Using PBEsol in GPAW 26.7.0, we search for the strain along [11-20] under uniaxial stress that gives Ga4In2SbAs5 (P3m1) a density of 5.389 g/cm³, within a tolerance of 0.005 g/cm³. In this set of calculations, runs are possible at -2, -1, 0, +1 and +2 % and nowhere in between.

At 0 %, the first result is 5.428 g/cm³.

We are too high at the moment. Recall that stretching a crystal usually lowers its density. Following that, we try +1 % next, which gives 5.401 g/cm³.

Still short of the target, so we push on to +2 %, which gives 5.376 g/cm³.

The target of 5.389 g/cm³ lies between the results for +1 % and +2 %, but neither is within the tolerance. The closest is +1 %, with 5.401 g/cm³. A straight line between the two results would reach the target at about +1.5 %.